The aim here is to find the biaxial strain in the (001) plane at which Ba2SnPbO6 (Fm-3m) has a volume per atom of 15.30 Å³, to within 0.04 Å³. The runs were done with PET-MAD-S 1.6+D3(BJ) in UPET. Calculations are available only at the following settings: -2, -1, 0, +1 and +2 %.

The first run, at 0 %, gives 14.87 Å³.

The value so far is too low. Since stretching a crystal usually gives it more volume, the next setting to try is +2 %, which gives 15.31 Å³.

The search is finished: the result lies within the tolerance, reached in two runs.